This search looks for the pressure that gives LaH2 (fluorite) a mean nearest-neighbour distance of 2.37 Å, within 0.01 Å. All runs use PBEsol in SIESTA 5.4.2. Runs can only be done at the following settings: 0, 2.5, 5 and 10 GPa.

We start at 0 GPa and get 2.42 Å. We know that pressure usually brings the atoms closer together. With the current value too high, that points toward 5 GPa, which comes out at 2.37 Å. This is close enough to the target of 2.37 Å, which ends the search after two runs.